## Search over biaxial strain in the (110) plane for a chosen mean nearest-neighbour distance of HgPbSe2 (P-4m2)

Which biaxial strain in the (110) plane brings the mean nearest-neighbour distance of HgPbSe2 (P-4m2) to 2.8064 Å, give or take 0.0004 Å? The answer comes from PET-OMat-S calculations in UPET 0.3.1. Results are available for 0, +1, +2 and +3 %, and nowhere in between.

A first calculation at +1 % yields 2.8041 Å. So far the result is too low, and stretching a crystal usually moves its atoms apart. This points to +3 % as the next setting. It gives 2.8093 Å. By a linear estimate from the last two runs, the target lies at about +1.9 %. Running at +2 %, the nearest available setting, gives 2.8062 Å. That result is close enough to 2.8064 Å, and the search stops after three runs.